Matching a target effective hole mass within a set of crystals of four elements

We calculate the effective hole mass of 11 crystals of four elements one by one with LDA in VASP until one reaches 0.719 mₑ within 0.060 mₑ. A relaxation with PBEsol provides the crystal structures used here. For each candidate, the minimum direct gap is already known from earlier calculations:

```
candidate   structure  minimum direct gap (eV)
Mg2GeSnO6          R3                     2.73
LaLuSc2O6         R32                     3.69
LaAl2BiO6         R32                     2.74
LuYTa2O8           C2                     4.05
BaSrZr2O6        Amm2                     3.44
Li2CdSnS4      Pmn2_1                     1.84
AlGa2In2P5       Imm2                     1.14
LaYTa2O8           C2                     4.04
Ti2Pt2SiGe        R3m                     1.15
Mg2ZnPbTe4         Cm                     1.51
YScGa2O6       P2_1/c                     2.25
```

For crystals of four elements, earlier results link a larger minimum direct gap to a mostly larger effective hole mass, and the search relies on this link.

We calculate YScGa2O6 first and obtain 1.128 mₑ. We continue with Mg2ZnPbTe4, whose minimum direct gap is smaller at 1.51 eV, because the last result is too high. This yields 0.544 mₑ. From a linear estimate through the last two results, the target lies at a minimum direct gap of about 1.73 eV. The closest remaining crystal, Li2CdSnS4 (1.84 eV), gives 0.714 mₑ. This crystal is the one the search looks for, so it ends here.